### Debye temperature across crystals of space group Pnma

Which of 11 crystals of space group Pnma has a Debye temperature of 313.4 K, within 20.0 K? Candidates are calculated one at a time with PET-MAD-S 1.6 in UPET.

Candidates and their known mean atomic mass:

\begin{tabular}{lr}
\hline
candidate & mean atomic mass (u) \\
\hline
CsPbI3 & 144 \\
SrSi2 & 48 \\
KTlTe & 124 \\
TlPbI3 & 158 \\
NaMgF3 & 21 \\
SnAs2S4 & 57 \\
TiSi & 38 \\
AgSbS & 87 \\
KSn3P3 & 70 \\
RbTlTe & 139 \\
CuAsS2 & 51 \\
\hline
\end{tabular}

Previous data on crystals of space group Pnma link a higher mean atomic mass to a lower Debye temperature in most cases, and that steers which candidate comes next.

1. CsPbI3 is calculated first and gives 104.9 K.
2. The result lies below the target, so the search moves to a lower mean atomic mass. AgSbS, at 87 u, gives 143.7 K.
3. Too low. Next is SrSi2, which has a lower mean atomic mass (48 u), giving 310.6 K.

Found it. This crystal meets the tolerance after three runs.